The question is at which pressure the minimum direct gap of BPO4 (I-4) reaches 10.32 eV, within 0.01 eV. I answered it with mBJ calculations in VASP. I took structures that had already been relaxed with PBEsol. The settings available to me are 0, 1.5, 3 and 4.5 GPa, and nothing in between.

I started at 4.5 GPa. That gives 10.61 eV. My first run sat at the very end of the available settings. Its value came out too high. So the search can only move in one direction. I ran 1.5 GPa next. The result is 10.42 eV. A linear estimate through the last two runs points to about -0.1 GPa. 0 GPa is the nearest setting available, and it gives 10.32 eV. That is within the tolerance, so the search stops here.

I have put every run in the table below, in order.

```
pressure (GPa)	minimum direct gap (eV)
4.5	10.61
1.5	10.42
0	10.32
```